Which strain along [1-100] under uniaxial stress gives BN (P-6m2) a band gap of 5.50 eV within 0.01 eV? Runs with HSE06 in VASP 6.6.1 answer this. Structures were relaxed beforehand with r2SCAN+rVV10. Only the settings 0, +1, +2 and +3 % are available for runs.

At 0 %: 5.67 eV. With the value from the extreme setting too high, the search moves inward to +2 %, which gives 5.56 eV.

A straight line through the last two runs reaches the target at about +3.1 %. The nearest available setting, +3 %, gives 5.51 eV. The search is complete after three runs, as this result lies within tolerance.